The question in this section is which of 12 crystals with the cubic perovskite structure that contain oxygen has an elastic constant C12 of 80.41 GPa, to within 3.00 GPa. The elastic constant C12 was calculated one candidate at a time with PET-OMat-S in UPET 0.3.1.

The following table shows the mean nearest-neighbour distance of each candidate, which was obtained in earlier calculations.

| candidate | mean nearest-neighbour distance (Å) |
|---|---|
| KBiO3 | 2.3226 |
| YVO3 | 2.1060 |
| BaRuO3 | 2.1928 |
| CaRuO3 | 2.1198 |
| LiTaO3 | 2.1440 |
| NbPbO3 | 2.2250 |
| SrRuO3 | 2.1492 |
| BaNbO3 | 2.2480 |
| CsBiO3 | 2.3936 |
| BaZrO3 | 2.2928 |
| SmAgO3 | 2.1947 |
| BaSnO3 | 2.2681 |

Previous results indicate that, for crystals with the cubic perovskite structure that contain oxygen, those with a larger mean nearest-neighbour distance tend to have a lower elastic constant C12. I used this to select the candidates.

1. The first candidate is SrRuO3, and its elastic constant C12 comes out as 106.25 GPa.
2. As this is too high, a crystal with a larger mean nearest-neighbour distance was needed, and NbPbO3, at 2.2250 Å, gives 106.30 GPa.
3. The rule of thumb does not work for NbPbO3, whose result moved away from the target. The mean nearest-neighbour distance is evidently not the whole story, and the search goes on. Since the result is too high, I moved to BaZrO3, whose mean nearest-neighbour distance is larger at 2.2928 Å, and this gives 79.57 GPa.

As this falls within the tolerance, this crystal is the one sought, and no further crystals were examined.